# Screening crystals that contain nitrogen for a target density

Among 11 crystals that contain nitrogen, we look for a density of 12.00 g/cm³, within 0.30 g/cm³, and run r2SCAN in the unnamed plane-wave code on one candidate at a time.

For every candidate, we know the mean atomic mass in advance, as the table shows.

| candidate | structure | mean atomic mass (u) |
|---|---|---|
| TiMoN | Imma | 52.61 |
| ZrTi2N2O | I4mm | 38.50 |
| Ga2InAs2N | P3m1 | 69.69 |
| Ti3SiCN3 | P4mm | 28.21 |
| MgMoN2 | P6_3/mmc | 37.07 |
| InN | R3m | 64.41 |
| Si5GeN8 | Pm | 23.22 |
| Hf5N4 | R-3m | 105.39 |
| Sc3Al2InN6 | Cm | 32.31 |
| TaMoCN | Pmm2 | 75.73 |
| HfNb3CN3 | Amm2 | 63.91 |

Earlier work on crystals that contain nitrogen shows the density mostly rising together with the mean atomic mass, so candidates with a higher mean atomic mass are expected to have a higher density. The search starts with Ti3SiCN3 and yields 5.05 g/cm³. The result falls short of the target. We therefore pick TaMoCN, whose mean atomic mass is higher at 75.73 u, and obtain 11.88 g/cm³. With this result the search finds its crystal and stops after two runs.